### Setting the minimum direct gap of HgTe (P3_221) by biaxial strain in the (0001) plane

This memo records a search for the biaxial strain in the (0001) plane at which HgTe (P3_221) has a minimum direct gap of 0.44 eV, within 0.01 eV, using PBEsol in VASP 6.6.1. The set of permitted settings is 0, +0.75, +1.5 and +2.25 %. Runs outside this set are not possible.

A first calculation at +2.25 % returns 0.39 eV. Result of the first run, made at an extreme setting: too low. This leaves settings on one side only. +0.75 % is run next and gives 0.49 eV. By a linear estimate, the target lies at about +1.50 %. Running at the nearest available setting, +1.5 %, gives 0.44 eV. This satisfies the tolerance, so no further runs are needed. Total: three runs.